The task is to find, among 9 crystals of space group P6_3/mmc, a crystal whose density is 2.32 g/cm³, with a tolerance of 0.20 g/cm³. Each candidate is calculated in turn using PET-MAD-S 1.6 in UPET. The table below gives the mean atomic mass of each candidate, which is known in advance.

| candidate | mean atomic mass (u) |
|---|---|
| Ti3SiC2 | 32.62 |
| RbCl | 60.46 |
| Si | 28.09 |
| Ti3Al | 42.65 |
| Sc2Tl | 98.10 |
| Hf3C2 | 111.90 |
| Nb2CS | 57.47 |
| TiAs | 61.39 |
| La2Sn | 132.18 |

Earlier results for crystals of space group P6_3/mmc show that those with a higher mean atomic mass mostly have a higher density. This guides the choice of the next candidate. The first candidate is Ti3Al, whose density comes out as 4.25 g/cm³. As the result lies above the target, the next choice is Si, with a lower mean atomic mass of 28.09 u. It gives 2.31 g/cm³. This crystal meets the requirement, and the search is complete.